The aim is to find the share of Pd replaced by Sn at which the density of Li2CdPd (Heusler) reaches 5.587 g/cm³, within 0.040 g/cm³. Calculations with MACE-MPA-0 in MACE are used to answer this. The choice is limited to 0, 25, 50, 75 and 100 %, because runs were possible only at these settings.

The first run, at 25 %, gives 5.983 g/cm³. This is too high, and one run does not show which way to go, so a second run is made at 0 %. It gives 6.260 g/cm³. From a straight line through the last two runs, the target should be reached near 61 %. The run at 50 %, the nearest available setting, gives 5.741 g/cm³. The last two runs give a linear estimate of about 65 %. The nearest setting to this is 75 %, where the result is 5.567 g/cm³. This meets the target within the tolerance, which ended the search.

The following table gives every run from this section in the order of calculation.

| share replaced (%) | density (g/cm³) |
|---|---|
| 25 | 5.983 |
| 0 | 6.260 |
| 50 | 5.741 |
| 75 | 5.567 |